The question for TiSiO4 (Cmmm) is at which biaxial strain in the (001) plane its strain normal to the plane reaches -0.4 %, within 0.1 %. We are answering it with rigid-ion Morse calculations in LAMMPS 22 Jul 2025. Only -1, -0.5, +0.5 and +1 % are open to us as settings for the runs.

The first run, at -1 %, gives 0.8 %.

So far the result is too high. Since a crystal that is stretched in a plane usually gets thinner across it, we moved to +0.5 % next, and that gave -0.4 %.

We are now within the tolerance of the target, so no further runs are needed. In total the search took two runs.